Which of the crystals that contain germanium has the target minimum direct gap?

Which of 12 crystals that contain germanium has a minimum direct gap of 0.9 eV, within 0.1 eV? We calculate the minimum direct gap one candidate at a time with HSE06 in the unnamed code. We took structures that had already been relaxed with rVV10. Below is the mean atomic mass for all candidates, known before the search starts.

\begin{tabular}{lrr}
\hline
candidate & structure & mean atomic mass (u) \\
\hline
GeSnSe2 & Pmn2\_1 & 87.32 \\
InGe2SbTe5 & P3m1 & 113.32 \\
Sc2Ge2Te5 & P-3m1 & 97.02 \\
Zn3GeO4 & R3m & 41.60 \\
Y3GeSbS7 & P3m1 & 57.13 \\
AlGe2SbTe5 & P3m1 & 103.56 \\
MgZn2Ge3O6 & P3m1 & 39.08 \\
Ge4SnTe4S & R3m & 95.17 \\
GeS & Pnma & 52.34 \\
SiGeP2 & P3m1 & 40.67 \\
ScGeSbS4 & R3m & 52.51 \\
HgGe2Br6 & P-3m1 & 91.70 \\
\hline
\end{tabular}

Among crystals that contain germanium, a higher mean atomic mass has mostly gone with a smaller minimum direct gap in earlier results. We use that to guide the choice.

The first candidate is MgZn2Ge3O6, and its minimum direct gap comes out as 1.8 eV.

Being too high, this points towards a higher mean atomic mass. The candidate GeSnSe2, with a mean atomic mass of 87.32 u, gives 1.4 eV.

The result is too high, so the next mean atomic mass should be higher. InGe2SbTe5 has 113.32 u. It gives 0.8 eV.

So this is the one, and no further candidates need checking.